The task is to find, among 12 crystals of space group Pm-3m that contain oxygen, a crystal whose maximum zone-centre phonon frequency without LO shift is 504 cm⁻¹ within 10 cm⁻¹. We use PBEsol in the unnamed code and calculate one candidate after the other. We start from the bulk modulus of each candidate, which earlier calculations provide. The values are collected below.

| candidate | bulk modulus (GPa) |
|---|---|
| Sr3GaO | 42.2 |
| Sr3MgO | 34.2 |
| Sc3GaO | 114.4 |
| Hf4O | 149.6 |
| La3MgO | 61.2 |
| Y3GaO | 93.0 |
| Sc3ZnO | 110.3 |
| Sc3InO | 108.1 |
| La3YO | 57.8 |
| Ba3ZnO | 33.5 |
| La4O | 53.0 |
| Y4O | 66.4 |

Among crystals of space group Pm-3m that contain oxygen, earlier results show the maximum zone-centre phonon frequency without LO shift mostly rising with the bulk modulus: a higher bulk modulus usually means a higher maximum zone-centre phonon frequency without LO shift. This guides the search.

1. The first candidate is La3YO, and its maximum zone-centre phonon frequency without LO shift comes out as 292 cm⁻¹.
2. Too low. Next is Sc3GaO, whose bulk modulus is higher, at 114.4 GPa. Its result is 532 cm⁻¹.
3. The last two results, joined by a straight line, point to a bulk modulus of about 107.8 GPa. Among those left, Sc3InO is closest at 108.1 GPa. It gives 468 cm⁻¹.
4. Since we are below the target, we move to a higher bulk modulus and try Sc3ZnO, with a bulk modulus of 110.3 GPa. This gives 516 cm⁻¹.

This is where the search stops without a match. Going by the results so far and the rule we used to pick candidates, the crystal we want should have a bulk modulus between 108.1 GPa and 110.3 GPa. None of the untried candidates falls in that window. The closest we got was Sc3ZnO, with 516 cm⁻¹.